### A target elastic constant C33 among crystals of space group I4/mmm that contain oxygen

We seek, among 10 crystals of space group I4/mmm that contain oxygen, a crystal whose elastic constant C33 is 119.20 GPa, to within 6.00 GPa. Candidates are calculated one after another with PBEsol in VASP.

The table below lists the formation energy of each candidate, as known from earlier calculations.

| candidate | formation energy (eV/atom) |
|---|---|
| Sc2SeO2 | -2.975 |
| Cs2NiO2 | -1.151 |
| K2SrNb2O7 | -2.749 |
| Ba2HfO4 | -3.294 |
| Ca4Sb2O | -1.682 |
| Ca4As2O | -1.761 |
| K2Na2I2O | -1.345 |
| Ba4As2O | -1.501 |
| Ca4Bi2O | -1.580 |
| Zr2HfO6 | -3.554 |

Among crystals of space group I4/mmm that contain oxygen, a higher formation energy has in earlier results mostly gone together with a lower elastic constant C33. The search draws on this tendency.

Starting with Zr2HfO6, we obtain 564.13 GPa.

Since the value is too high, the next candidate should have a higher formation energy. For Cs2NiO2 (-1.151 eV/atom), the result is 54.92 GPa.

Through the two latest results we draw a straight line, which meets the target near a formation energy of -1.454 eV/atom. We take Ba4As2O, with -1.501 eV/atom, and obtain 77.46 GPa.

Too low a result points to a crystal with a lower formation energy. The choice is Ca4As2O, with -1.761 eV/atom. It yields 117.19 GPa.

With this result the target is met within the tolerance. This crystal is the answer, and the search took four runs.